# Finding the biaxial strain in its plane at which BiSb3Te6 (single layer) reaches a target electron affinity

For BiSb3Te6 (single layer), we searched for the biaxial strain in its plane yielding an electron affinity of 4.17 eV within 0.02 eV, with each run calculated at the RPBE+D3 level in GPAW. Structural relaxation preceded these calculations and was done with PBE. Runs can be carried out only at 0, +1, +2 and +3 %, with no intermediate settings.

We began at +2 %, which yields 4.31 eV.

This exceeds the target, so a second run at +1 % was needed to see which way to proceed, and it gives 4.17 eV.

This value is within the tolerance, so the search ends after two runs.